Question: which of 13 films with (10-10) faces has a surface energy of 1.3 J/m², within 0.1 J/m²? We calculate the surface energy one candidate at a time, using PBE in VASP. Earlier calculations give the mean nearest-neighbour distance of each candidate. The table below lists them.

| candidate | crystal structure | film | mean nearest-neighbour distance (Å) |
|---|---|---|---|
| ZnGeN2(10-10) | R-3m | 3.5 Å | 1.925 |
| HfTiN2(10-10) | P-3m1 | 5.3 Å | 2.099 |
| TiAl3Ni2(10-10) | P-3m1 | 7.2 Å | 2.457 |
| HgTe(10-10) | P3_121 | 5.5 Å | 2.895 |
| Mg5Au(10-10) | R32 | 4.6 Å | 2.798 |
| PtSb2(10-10) | P-3m1 | 10.4 Å | 2.652 |
| Ba3BiN(10-10) | P6_3/mmc | 6.7 Å | 2.884 |
| MnSb(10-10) | NiAs type | 10.6 Å | 2.718 |
| WC(10-10) | NiAs type | 10.1 Å | 2.165 |
| LaY(10-10) | R-3m | 5.3 Å | 3.402 |
| Zr3CN2(10-10) | P-3m1 | 5.7 Å | 2.093 |
| ScInO3(10-10) | P6_3/mmc | 6.0 Å | 2.075 |
| Zn2SeS(10-10) | P6_3mc | 6.8 Å | 2.318 |

Earlier results for films with (10-10) faces show a trend. Those with a larger mean nearest-neighbour distance mostly have a lower surface energy. We use this to guide the choice.

Candidate 1 is MnSb(10-10). It gives 0.8 J/m². The value falls short. TiAl3Ni2(10-10) has a smaller mean nearest-neighbour distance, namely 2.457 Å. We calculate it and get 1.3 J/m². This is the crystal the search was after. It took two runs to find it.